Among 16 crystals that contain zinc, we look for one whose minimum direct gap is 0.8 eV, give or take 0.1 eV, using GLLB-SC in GPAW to calculate one candidate after another. The structures themselves come from an earlier relaxation with r2SCAN.

The mean atomic masses of all candidates are known from the start:

```json
[
  {"candidate": "ZnBe5Cd3Hg3S12 (P31m)", "mean atomic mass (u)": 60},
  {"candidate": "ZnPbS2 (P3m1)", "mean atomic mass (u)": 84},
  {"candidate": "ZnCd3S4 (P3m1)", "mean atomic mass (u)": 66},
  {"candidate": "Mg3Zn3Cd2O8 (Cm)", "mean atomic mass (u)": 39},
  {"candidate": "ZnCdTe2 (Pmn2_1)", "mean atomic mass (u)": 108},
  {"candidate": "Mg3ZnSe4 (P-43m)", "mean atomic mass (u)": 57},
  {"candidate": "Zn4CdSe4S (Imm2)", "mean atomic mass (u)": 72},
  {"candidate": "Zn3HgTe2Se2 (Pmm2)", "mean atomic mass (u)": 101},
  {"candidate": "Na2Zn2O3 (P4_32_12)", "mean atomic mass (u)": 32},
  {"candidate": "MgZn5Se2S4 (P3m1)", "mean atomic mass (u)": 53},
  {"candidate": "ZnTe (wurtzite)", "mean atomic mass (u)": 96},
  {"candidate": "MgZn2Se3 (P3m1)", "mean atomic mass (u)": 65},
  {"candidate": "ZnCd5S6 (Cm)", "mean atomic mass (u)": 68},
  {"candidate": "Ca5ZnO6 (P-6m2)", "mean atomic mass (u)": 30},
  {"candidate": "ZnSnN2 (Pna2_1)", "mean atomic mass (u)": 53},
  {"candidate": "ZnCd2Se3 (I-4m2)", "mean atomic mass (u)": 88}
]
```

A pattern from earlier results for crystals that contain zinc helps here: those whose mean atomic mass is higher mostly have a minimum direct gap that is smaller.

Calculated first, ZnCd2Se3 yields a minimum direct gap of 1.5 eV. The result lies above the target. We move to a crystal with a higher mean atomic mass, Zn3HgTe2Se2 (101 u), and get 0.8 eV. This is the crystal the search was looking for, found after two runs.